### Matching a target minimum direct gap within a set of crystals that contain oxygen

Calculations with HSE06 in the unnamed code, performed for one candidate at a time, were used to find which of 10 crystals that contain oxygen has a minimum direct gap of 5.3 eV, within 0.1 eV. For the geometries, we relied on an earlier relaxation with PBEsol.

The table below lists the known mean atomic mass of each candidate.

```
candidate,mean atomic mass (u)
Li3TaO4 (Pmn2_1),33.22
MgSeO4 (Cmcm),27.88
Y2O3 (P-3m1),45.16
BaSrTi2O6 (Cm),41.67
ZrTi2Pb3O9 (Pm),63.50
SiC3O8 (C2),16.01
MgZnO2 (Cmmm),30.42
NbGaPb2O6 (Amm2),67.30
La2TiZnO6 (Fm-3m),48.71
Ba2ZrTiO6 (Fm-3m),50.97
```

The choice of the next candidate was based on earlier results for crystals that contain oxygen, in which a higher mean atomic mass mostly accompanies a smaller minimum direct gap. Starting with MgZnO2, we obtain a minimum direct gap of 3.7 eV. With the value below the target, we turned to SiC3O8, whose mean atomic mass is lower at 16.01 u, giving 9.0 eV. From the last two results, a straight line meets the target at a mean atomic mass of roughly 26.07 u. Among those left, MgSeO4 is nearest with 27.88 u, and its result is 5.3 eV. This crystal is therefore the one sought, and the search ended after three runs.